The aim is to find which of 9 films with (10-11) faces that contain nickel has a maximum atomic spin moment of 0.710 μB, within 0.080 μB. The maximum atomic spin moment is calculated for one candidate at a time with PBEsol in VASP.

Values of the density of states near the Fermi level from earlier calculations are available for the candidates and are summarised below.

```
candidate        crystal structure    film  DOS within 0.2 eV of the Fermi level (states/eV per atom)
Co2Ni2Cu(10-11)               R-3m   4.2 Å                                                        1.3
Ni(10-11)                     R-3m  10.5 Å                                                        1.8
Fe3Ni2(10-11)                 R-3m   9.9 Å                                                        1.2
Ni2Pt(10-11)                 P-3m1   8.5 Å                                                        1.6
Ni3Au2(10-11)                 R-3m   7.0 Å                                                        1.4
Ni4Pd(10-11)                  R-3m   8.8 Å                                                        1.6
Fe2Ni3(10-11)                 R-3m   6.4 Å                                                        1.2
FeNi2Pt2(10-11)               R-3m   9.1 Å                                                        1.3
Fe2Ni(10-11)             CdI2 type   7.9 Å                                                        1.2
```

For films with (10-11) faces that contain nickel, earlier results indicate that the maximum atomic spin moment is mostly smaller when the density of states near the Fermi level is higher. This rule guided the next choice. Ni2Pt(10-11) is calculated first. Its maximum atomic spin moment is 0.804 μB. Because the result is too high, Ni(10-11) is calculated next, as its density of states near the Fermi level of 1.8 states/eV per atom is higher. It gives 0.687 μB. Since the result agrees with 0.710 μB, this crystal is the one that was looked for.